We looked for the biaxial strain in the (001) plane that brings the in-plane stress of ReMoO6 (P4/mmm) to -16.483 GPa (tolerance 1.000 GPa), calculating with LDA in VASP. Calculations can only be run at the following settings: -2, -1, +1 and +2 %.

The first run, at -1 %, gives -7.509 GPa.

The value so far is too high. Since more stretching needs more tensile stress, the next run uses -2 %, which gives -15.803 GPa. Close enough to -16.483 GPa, so the search is complete.